# Identification of a crystal with the required band gap among crystals of two elements

Among 9 crystals of two elements, one with a band gap of 3.262 eV within 0.100 eV is searched for. Each candidate is calculated in turn with PBEsol+D3 using PySCF. The crystal structures were relaxed with PBE before these calculations. Known values of the mean atomic mass for all candidates are as follows.

\begin{tabular}{lrr}
\hline
candidate & structure & mean atomic mass (u) \\
\hline
CdTe & zinc blende & 120 \\
SiO2 & P4\_12\_12 & 20 \\
KI & CsCl type & 83 \\
Li2S & antifluorite & 15 \\
HgTe & zinc blende & 164 \\
CdS & wurtzite & 72 \\
Ge3N4 & Fd-3m & 39 \\
GdN & rock salt & 86 \\
Li2Se & antifluorite & 31 \\
\hline
\end{tabular}

The choice is guided by a trend seen in earlier results for crystals of two elements: as the mean atomic mass rises, the band gap mostly falls.

The search starts with GdN, for which 0.000 eV is obtained. Too low. A lower mean atomic mass is chosen next, that of SiO2 (20 u), which yields 5.878 eV. A linear estimate from the last two results places the target near a mean atomic mass of 49 u. The closest remaining candidate, Ge3N4 at 39 u, yields 1.908 eV. The linear estimate based on the last two results is a mean atomic mass of 33 u. Li2Se, with 31 u, is the closest candidate left, and 3.228 eV is obtained. This matches 3.262 eV within the tolerance, so the search is concluded with this crystal.